Using the chgnet package and CHGNet 0.3.0, a series of runs was performed on Na2TaNbO6 (R3) to locate the biaxial strain in the (0001) plane at which its density equals 5.50 g/cm³ within 0.01 g/cm³. Results can be obtained at -1, 0, +1 and +2 %, but not at intermediate or further settings.

Starting at -1 %, the calculation returns 5.63 g/cm³.

So far the value is too high. It is known that stretching a crystal usually lowers its density. The search therefore continues with 0 %, and the result is 5.57 g/cm³.

According to a straight line through the last two values, the target should be met at roughly +1.2 %. The run at +1 %, the nearest setting available, gives 5.50 g/cm³.

This agrees with the target of 5.50 g/cm³ within the tolerance, and the search ends after three runs.